Target: an energy above the undeformed crystal of 7.9 meV/atom for C (diamond), within 0.6 meV/atom. To get there, the uniaxial strain along z is changed and each run is calculated in the unnamed plane-wave code with r2SCAN. Runs can be done only at -2.5, -2, -1.5, -1 and -0.5 %.

Starting at -0.5 %, the calculation gives 0.5 meV/atom.

Current value too low. As the energy rises as the crystal is deformed further, -1 % is the setting to try now. It gives 2.0 meV/atom.

Continuing past the last setting, -1.5 % is tried and yields 4.5 meV/atom.

The last step went the right way but not far enough. Further on, at -2 %, the value is 8.0 meV/atom.

That is within the tolerance of the target, so the search stops here.